**Adjusting the strain along [0001] under uniaxial stress to reach a target mean nearest-neighbour distance in Co2Pd (CdI2 type)**

I looked for the strain along [0001] under uniaxial stress at which Co2Pd (CdI2 type) has a mean nearest-neighbour distance of 2.4997 Å, allowing 0.0007 Å either way, using PET-OMat-S in UPET. As it stands, we can compute results at -1.5, -0.75, 0, +0.75 and +1.5 % and at no other settings.

The calculation at 0 %, the first of the series, gave 2.4929 Å. It is known that stretching a crystal usually moves its atoms apart. As the value was too low, the next run used +1.5 %, and the result was 2.4998 Å. The target is therefore reached at +1.5 %, where the value is 2.4998 Å. This required two runs. An interpolation between the runs puts the setting for exactly 2.4997 Å at about +1.478 %.